Looking among films that contain oxygen for a set electron affinity

Of 12 films that contain oxygen, one is sought whose electron affinity is 2.44 eV, within 0.10 eV. Runs use r2SCAN in VASP, one candidate after another. Each candidate has a known band gap from earlier calculations. They are as follows.

| candidate | crystal structure | film | band gap (eV) |
|---|---|---|---|
| KClO3(010) | P2_1/m | 8.4 Å | 5.7 |
| CdTiO3(10-11) | R-3 | 4.3 Å | 2.7 |
| NaSbO3(100) | Pnma | 8.2 Å | 1.5 |
| Sr2PdO3(010) | Immm | 4.0 Å | 1.0 |
| SnO2(110) | rutile | 10.1 Å | 1.2 |
| ZrHfO4(110) | I4_1/a | 3.6 Å | 4.2 |
| MgV2O6(010) | C2/m | 6.9 Å | 3.1 |
| SrHfO3(100) | Pnma | 11.6 Å | 4.2 |
| AlInO3(11-20) | R3m | 6.5 Å | 2.2 |
| ZrO2(101) | P4_2/nmc | 8.8 Å | 4.2 |
| Sc2HfGeO7(010) | Cm | 13.2 Å | 4.4 |
| In2O3(0001) | R-3c | 7.4 Å | 2.1 |

For films that contain oxygen, earlier results link a larger band gap with a smaller electron affinity in most cases. That trend steers the choice of candidate.

For CdTiO3(10-11), the first candidate, the electron affinity is 3.33 eV. Too high. The next candidate should have a larger band gap, so MgV2O6(010) (3.1 eV) is tried. It gives 4.89 eV. The result for MgV2O6(010) moved away from the target, against the rule of thumb. So band gap is not all that counts. The search continues. Since the value is too high, Sc2HfGeO7(010) is chosen for its larger band gap of 4.4 eV. Its result is 2.50 eV. That result meets the target of 2.44 eV, and the search stops after three runs.